AlBiO3 (R3m): reaching a target minimum direct gap by varying the biaxial strain in the (0001) plane

Our aim is a minimum direct gap of 2.824 eV for AlBiO3 (R3m), within 0.009 eV, by choosing the biaxial strain in the (0001) plane. We find the right setting through revTPSS calculations done with VASP 6.6.1. Only the following settings can be computed: -2.4, -1.2, 0, +1.2 and +2.4 %.

A first run at 0 % gives a value of 2.779 eV.

We are too low so far, but one point alone does not show the direction. A run at −1.2 % gives 2.731 eV.

A straight line through the last two runs reaches the target at about +1.1 %. The nearest setting available is +1.2 %, which gives 2.825 eV.

That lies close enough to the target of 2.824 eV, and the search is complete after three runs.